## Finding the pressure that gives MgHgH3F (Amm2) a wanted density

Our aim is to tune the pressure until the density of MgHgH3F (Amm2) equals 5.60 g/cm³ within 0.04 g/cm³, with every step computed using PW91 in SIESTA. The calculations, however, can only be carried out at 0, 2, 4 and 8 GPa, and at no other settings.

At 8 GPa, the initial run gives a value of 6.44 g/cm³. The result up to this point is too high. It is known that pressure raises the density, so the setting has to be shifted accordingly, and with 2 GPa the calculation gives 5.85 g/cm³. A linear estimate from the last two runs places the target at roughly -0.5 GPa, so the next run is at the nearest available setting, 0 GPa. It gives 5.61 g/cm³. This lies within the tolerance of the target, so the search ends here.

The following table brings together all of these runs and keeps them in the order in which they were made.

```
pressure (GPa)  density (g/cm³)
8                          6.44
2                          5.85
0                          5.61
```